We ask which of 9 crystals of space group Cmmm has a density of 5.41 g/cm³, within 0.20 g/cm³. We compute the density for one candidate at a time with PBEsol in VASP. We list the candidates together with their known mean atomic masses.

| candidate | mean atomic mass (u) |
|---|---|
| NbTeO | 78.83 |
| ZnCd3F8 | 46.22 |
| Ti4Al3Si | 37.56 |
| RuPbSe4 | 104.03 |
| Ta5Mo | 166.78 |
| CrW2O9 | 46.97 |
| Mn2NiPt | 90.91 |
| Zn4Ni3Ag | 68.18 |
| Ba3Ti2SnO9 | 51.36 |

Previous results on crystals of space group Cmmm indicate that the density is mostly higher where the mean atomic mass is higher. The search relies on this trend.

Our first candidate, Ta5Mo, yields 16.07 g/cm³.

Since the value is above the target, we try Ba3Ti2SnO9, with a lower mean atomic mass of 51.36 u. This gives 6.49 g/cm³.

By a linear estimate, the target corresponds to a mean atomic mass of about 38.35 u. Ti4Al3Si, at 37.56 u, is the nearest remaining choice. It yields 4.10 g/cm³.

The last two results define a straight line. It meets the target at a mean atomic mass of roughly 45.12 u. We take ZnCd3F8 (46.22 u), the nearest candidate left, and obtain 5.34 g/cm³.

It matches 5.41 g/cm³ within the tolerance. The search ends after four runs.